The question addressed here is at which biaxial strain in the (11-20) plane the minimum optical phonon frequency of TiB2 (P6/mmm) reaches 362.54 cm⁻¹, within 1.00 cm⁻¹. It is answered by SevenNet-0 calculations in SevenNet. Runs can be performed at -3, -2, -1 and 0 % and at no other settings.

At 0 %, the first calculation yields 349.81 cm⁻¹.

The search began at an extreme of the available settings. The value obtained there was too low, which leaves only settings on one side. Of these, −2 % is taken next and gives 362.43 cm⁻¹.

The target, 362.54 cm⁻¹, is thus reached within the tolerance after two runs.